At which strain along [001] under uniaxial stress does the density of Sr2NiWO6 (I4/m) reach 6.972 g/cm³, within 0.005 g/cm³? We answer this with r2SCAN calculations in VASP 6.6.1. No setting other than -2, -1, 0, +1 and +2 % can be sampled.

The first run, at 0 %, gives 6.950 g/cm³. The value obtained so far is too low. It is known that stretching a crystal usually lowers its density, so the search moves to -2 % and obtains 6.995 g/cm³.

Linear estimation from the two latest runs gives about -1.0 %. The nearest available setting is -1 %, which returns 6.972 g/cm³. No further adjustment is required, as this result meets the tolerance.